Which of 9 crystals that contain bismuth has an effective electron mass of 0.54 mₑ, within 0.03 mₑ? We calculate the effective electron mass for one candidate at a time, with rSCAN in VASP. All structures are first relaxed with r2SCAN. Only then do we compute the values. Here is the band gap of each candidate, as known from earlier calculations.

| candidate | structure | band gap (eV) |
|---|---|---|
| Sr2TaBiO6 | Amm2 | 3.65 |
| Ca8BiSb3O2 | Amm2 | 1.20 |
| Ca4Bi2O | I4/mmm | 1.11 |
| ScBiO3 | P-3m1 | 2.15 |
| LaBiO3 | P-3m1 | 2.78 |
| Tl3BiCl6 | Fm-3m | 1.82 |
| AlBiO3 | P-3m1 | 1.88 |
| YBiO3 | P-3m1 | 2.51 |
| Ca8Bi3SbO2 | Amm2 | 1.15 |

Earlier results for crystals that contain bismuth show that those with a larger band gap mostly have a larger effective electron mass. We use this to guide the choice.

First we calculate Ca4Bi2O. We get 0.23 mₑ. The value falls short. We choose ScBiO3, whose band gap of 2.15 eV is larger. The calculation yields 0.56 mₑ. This crystal meets the target. No further calculation is needed.